Matching a prescribed density of states near the Fermi level within a set of films that contain niobium

Using GPAW with PBE, density of states near the Fermi level is calculated candidate by candidate to find which of 12 films that contain niobium reaches 0.52 states/eV per atom within 0.04 states/eV per atom.

Earlier calculations give the mean nearest-neighbour distance of each candidate, as listed below.

```
candidate,crystal structure,film,mean nearest-neighbour distance (Å)
Nb3Fe2(110),–,"12 Å, Fe at the surface",2.594
Ti2Nb(111),–,"14 Å, Nb at the surface",2.876
Nb2BP(11-20),P6_3/mmc,5.0 Å,2.281
NbW(001),P2_1/m,5.3 Å,2.554
Ta2NbC3(110),I4/mmm,9.0 Å,2.140
TaNbWC3(010),Imm2,8.9 Å,2.139
TaNbGa6(110),Cmme,4.6 Å,2.597
NbSi2(0001),P6_422,8.8 Å,2.581
NbMoC2(001),–,"9 Å, Mo at the surface",2.135
Nb3AsP2(010),Imm2,15.2 Å,2.515
TaNbC(11-20),P3m1,6.3 Å,2.117
Ta3Nb(010),Cmmm,7.1 Å,2.807
```

For films that contain niobium, earlier results show that a larger mean nearest-neighbour distance mostly goes with a higher density of states near the Fermi level. This trend guides the choice of the next candidate.

Starting with NbW(001) yields 1.11 states/eV per atom.

Next is Ta2NbC3(110), whose mean nearest-neighbour distance of 2.140 Å is smaller. Its result is 0.37 states/eV per atom.

Next comes Nb2BP(11-20), whose mean nearest-neighbour distance of 2.281 Å is closest to the linear estimate of 2.224 Å. Its result is 0.50 states/eV per atom.

With this, the crystal sought is found after three runs.